**Finding the crystal among crystals of space group P4/mmm that contain carbon with the wanted elastic constant C44**

Which of these 12 crystals of space group P4/mmm that contain carbon has an elastic constant C44 of 121 GPa, within 4 GPa? We calculate the elastic constant C44 one candidate at a time with PET-MAD-S 1.6 in UPET.

From previous calculations we know the formation energy for every candidate. Here they are:

```
candidate  formation energy (eV/atom)
TaNbCN                         −0.896
HfWC2                          −0.456
HfWCN                          −0.741
Li4Cd2CS2                      −0.361
TiNbCN                         −1.273
ZrHfC2                         −1.087
HfTaC2                         −0.933
ZrMoC2                         −0.423
TaVCN                          −0.888
HfTi3C4                        −1.034
TaMoC2                         −0.310
HfNbCN                         −1.279
```

We lean on earlier results for crystals of space group P4/mmm that contain carbon, in which a higher formation energy mostly goes together with a lower elastic constant C44.

The first candidate is HfWCN, and it gives 61 GPa. That is too low, so we moved to a crystal with a lower formation energy: TiNbCN, at −1.273 eV/atom. It gives 126 GPa. That is too high, so we moved to a crystal with a higher formation energy: HfTi3C4, at −1.034 eV/atom. It gives 161 GPa. With HfTi3C4, the value went the wrong way. So the formation energy is only part of the picture, and we continue. To bring the value down to the target, we chose a crystal with a higher formation energy, namely TaVCN at −0.888 eV/atom. The result is 81 GPa. From the last two points, a straight line suggests a formation energy of about −0.961 eV/atom. We picked HfTaC2, the closest remaining candidate at −0.933 eV/atom, and got 119 GPa. With that, we have found the crystal we wanted, and no further candidates need checking.